## Screening crystals that contain germanium for a target effective electron mass

We have 8 crystals that contain germanium and want the one whose effective electron mass is 0.200 mₑ, give or take 0.020 mₑ. Each candidate is calculated separately with PBE+D3 in CP2K.

For each candidate, the band gap is known from earlier work. The table lists them.

```json
[
  {"candidate": "GePbF8 (C2/m)", "band gap (eV)": 1.55},
  {"candidate": "MgGeO3 (Pnma)", "band gap (eV)": 2.54},
  {"candidate": "MgGeN2 (Pna2_1)", "band gap (eV)": 2.63},
  {"candidate": "Cs2GeSnCl6 (P4/mmm)", "band gap (eV)": 0.66},
  {"candidate": "MgGeSn2N4 (C2)", "band gap (eV)": 0.83},
  {"candidate": "ZnGeO3 (R3c)", "band gap (eV)": 1.18},
  {"candidate": "CsGeI3 (cubic perovskite)", "band gap (eV)": 0.37},
  {"candidate": "GeCO4 (P2_1)", "band gap (eV)": 3.46}
]
```

Among crystals that contain germanium, a larger band gap has mostly gone together with a larger effective electron mass in earlier results, and we can use that to pick candidates. For MgGeN2, the first one tried, the effective electron mass is 0.236 mₑ. To bring the value down, the next candidate needs a smaller band gap. That is MgGeO3, with 2.54 eV, which gives 0.352 mₑ. So MgGeO3 didn't follow the trend. Its result is further off, and the band gap is evidently not all that counts. We are above the target, so I chose GePbF8, which has a smaller band gap (1.55 eV). The calculation gives 0.790 mₑ. The result for GePbF8 moved away from the target. The band gap is a guide here, not the whole story. We are above the target, so I chose Cs2GeSnCl6, which has a smaller band gap (0.66 eV). The calculation gives 0.209 mₑ. So this crystal is the one, found after four runs.